This search looks for the share of Al replaced by Ga at which the lattice parameter a of Al (fcc) equals 3.9939 Å, with a tolerance of 0.0040 Å. The calculations are done with r2SCAN in VASP. Runs can be performed at 0, 12.5, 75 and 100 % and at no other settings.

Starting at 0 %, the calculation returns 3.9872 Å. A value too low at the extreme setting leaves settings on one side only. Of these, 75 % comes next. Its result is 4.0883 Å. The target lies between the results at 0 % and 75 %. The next run, at 12.5 %, gives 3.9960 Å. This is within the tolerance, and the search ends. Interpolation between the runs gives about 9.5 % for a value of exactly 3.9939 Å.